CdS (wurtzite): setting the strain normal to the plane by biaxial strain in the (0001) plane

Using UPET with PET-OMat-S, we look for the biaxial strain in the (0001) plane at which the strain normal to the plane of CdS (wurtzite) comes to -1.3 %, to within 0.1 %. At settings other than -1.5, -0.75, +0.75 and +1.5 %, no runs can be done.

With -1.5 % as the starting point, the value is 1.3 %. The value so far is too high. Since a crystal that is stretched in a plane usually gets thinner across it, the next run moves to +0.75 %, which gives -0.7 %.

Following a straight line through the last two runs leads to about +1.43 %. At +1.5 %, nearest to that, the result is -1.3 %. The target of -1.3 % is met within the tolerance, and the search is complete after three runs.